## Selecting among crystals of space group P3m1 a crystal with a chosen minimum optical phonon frequency

Our question is which of 12 crystals of space group P3m1 has a minimum optical phonon frequency equal to 23 cm⁻¹, within a tolerance of 4 cm⁻¹. We answer it by calculating one candidate at a time, with PET-OMat-S in UPET.

The following table gives the volume per atom for every candidate. These values were obtained in earlier calculations.

| candidate | volume per atom (Å³) |
|---|---|
| Al3Ga2InP6 | 21.75 |
| FeCuSbAs | 16.89 |
| HfTi3Al2C2 | 14.71 |
| Zn5NiO6 | 12.36 |
| Mg4WSiO8 | 11.67 |
| Mg3Zn2CdTe6 | 33.18 |
| ZrNb2CN2 | 11.59 |
| ZrWN | 14.04 |
| NbSnPbC | 21.71 |
| Ta3NbAl8 | 15.85 |
| Mg2Cd2HgTe5 | 35.74 |
| InSiCN | 12.87 |

For crystals of space group P3m1, earlier results suggest a simple rule: where the volume per atom is larger, the minimum optical phonon frequency is mostly lower. We let this rule guide the search.

A first calculation is made for HfTi3Al2C2. The result is 75 cm⁻¹. The result exceeds the target. Following the rule of thumb, we move to a larger volume per atom and calculate Al3Ga2InP6, whose volume per atom is 21.75 Å³. The result is 45 cm⁻¹. This is too high, so we next choose a crystal with a larger volume per atom: Mg3Zn2CdTe6, whose volume per atom is 33.18 Å³. It gives 21 cm⁻¹. Since the value lies within the tolerance, this is the crystal we set out to find. In total the search required three runs.